This search runs through 12 crystals that contain tantalum to find a band gap of 0.652 eV, allowing 0.090 eV. Calculations with G0W0@PBE in ABINIT are done for one crystal at a time. Prior to the calculations, each structure was relaxed using PBE. Listed below is the mean atomic mass, already available, for each candidate.

```
candidate         structure  mean atomic mass (u)
TaFeSb         half-Heusler                 119.5
TaAsO4                 Cmmm                  53.3
TaAgO3     cubic perovskite                  67.4
ScTaO4                P-4m2                  48.3
TaO2F                P4/mmm                  58.0
YTaO4                 P-4m2                  55.6
TaBrO2               P4/mmm                  73.2
TaBiO4                 Cmmm                  75.7
NaTaO3     cubic perovskite                  50.4
TaAlO4                 Cmmm                  45.3
YTaN2F2               P-4m2                  56.0
KTaSO2               P4/mmm                  56.8
```

Previous results for crystals that contain tantalum relate the two properties. Those with a higher mean atomic mass mostly have a smaller band gap, and this directs the choice.

1. The search starts with TaAlO4, which gives 3.540 eV.
2. Since the value is too high, the search moves to a higher mean atomic mass. TaFeSb, with 119.5 u, gives 0.664 eV.

The target was 0.652 eV. This crystal meets it within the tolerance, so the search stops here.